Determination of the share of B replaced by Al at which BN (single layer) attains a target band gap

It was to be determined at which share of B replaced by Al the band gap of BN (single layer) comes to 3.36 eV within 0.09 eV. Calculations were performed with Quantum ESPRESSO 7.5 at the PBE+D3 level. The accessible settings are restricted to 0, 25, 50, 75 and 100 %, and no runs are possible at any other value.

The search was started at 100 %. The result was 2.91 eV. A value below the target was obtained in the first run, which used a setting at one end of the range. The search is therefore continued on the one remaining side, with 75 %. The result is 2.95 eV. Although the change was in the right direction, it was insufficient. A run at 25 %, further on, yielded 4.06 eV. A straight line through the last two runs reaches the target at about 57 %. The nearest available setting, 50 %, was used next and gave 3.33 eV. The target of 3.36 eV is thus met within the tolerance, and the search is ended after four runs.